The pressure at which the mean nearest-neighbour distance of Nb2C (CdI2 type) reaches 2.1675 Å, within 0.0010 Å, was determined from PBE+rVV10L calculations performed with VASP. The search is limited to the values 0, 3, 6 and 12 GPa, at which calculations can be performed.

The search was started at 3 GPa, where 2.1866 Å was found. The value obtained so far was too high. Since pressure usually brings the atoms closer together, the search moved to 12 GPa, which gave 2.1671 Å. With this value, the target is reproduced within the tolerance, and the search was terminated.